Among 11 crystals that contain nitrogen, we search for one with an estimated Vickers hardness of 6.4 GPa within 0.9 GPa. Candidates are computed one by one using PBEsol in VASP 6.6.1.

Earlier calculations give the mean nearest-neighbour distance of each candidate, as listed below.

| candidate | structure | mean nearest-neighbour distance (Å) |
|---|---|---|
| Al2PN | Pmn2_1 | 2.0177 |
| Al2PN | P-4m2 | 2.0581 |
| InN | zinc blende | 2.1603 |
| AlIn2N3 | P3m1 | 2.0171 |
| AlGa3In2N6 | P31m | 1.9498 |
| GaB3N4 | P-43m | 1.6470 |
| AlIn3N4 | Pm | 2.0205 |
| Al2InP2N | I-4m2 | 2.2009 |
| Ga4SbN3 | P-43m | 2.1023 |
| Al3P2N | I-4m2 | 2.1628 |
| B4AsPN2 | P-42m | 1.7502 |

Earlier results for crystals that contain nitrogen indicate that those with a larger mean nearest-neighbour distance mostly have a lower estimated Vickers hardness, which is used to guide the search.

We begin with AlGa3In2N6, obtaining 12.9 GPa. Since the value is too high, Al2PN (P-4m2) is tried next, having a larger mean nearest-neighbour distance of 2.0581 Å. It yields 9.0 GPa. The linear estimate for mean nearest-neighbour distance is about 2.1303 Å. Of the remaining candidates, Ga4SbN3 (2.1023 Å) is nearest and returns 6.1 GPa. This crystal is the one sought, and the search ends after three runs.